Calculations with PBE in VASP 6.6.1 seek the pressure at which the maximum zone-centre phonon frequency without LO shift of AlGa2Sb3 (Imm2) equals 324.4 cm⁻¹, within 2.0 cm⁻¹. The possible settings are 0, 1.5, 3, 4.5 and 6 GPa. Values between them were not calculated.

The search starts at 1.5 GPa. This gives 314.3 cm⁻¹. This falls short of the target. A second run is needed to find the direction. At 4.5 GPa, the value is 333.4 cm⁻¹. A straight line through the last two runs reaches the target at about 3.1 GPa. The nearest available setting is 3 GPa. It gives 324.3 cm⁻¹. This is close enough to the target. The search took three runs in all.

The following table summarizes the runs. Their order is the order in which they were made.

```json
[
  {"pressure (GPa)": 1.5, "max. phonon at Γ, no LO shift (cm⁻¹)": 314.3},
  {"pressure (GPa)": 4.5, "max. phonon at Γ, no LO shift (cm⁻¹)": 333.4},
  {"pressure (GPa)": 3, "max. phonon at Γ, no LO shift (cm⁻¹)": 324.3}
]
```